Search over biaxial strain in the (001) plane for HfO2 (P4_2/nmc). Target volume per atom: 11.322 Å³ ± 0.030 Å³. Method PBE, program GPAW 26.7.0. Runs are possible only at -1.6, -0.8, 0, +0.8 and +1.6 %.

First run at -1.6 % gives 11.049 Å³. As stretching a crystal usually gives it more volume, a value that is too low calls for a step toward 0 %. That run gives 11.327 Å³. Close enough to the target of 11.322 Å³. Search finished.